Strain along [0001] under uniaxial stress and the Fermi velocity of NiSb (NiAs type)

LAK calculations in VASP locate the strain along [0001] under uniaxial stress that gives NiSb (NiAs type) a Fermi velocity of 6.582 ×10⁵ m/s, within 0.020 ×10⁵ m/s. The setup permits calculations at -2, -1, 0, +1 and +2 % and at no other settings.

The search begins at -1 %, which gives 6.326 ×10⁵ m/s.

That is too low, and one run does not show which way to go, so the second run uses +1 %. It gives 6.572 ×10⁵ m/s. That result meets the tolerance, and the search ends after two runs.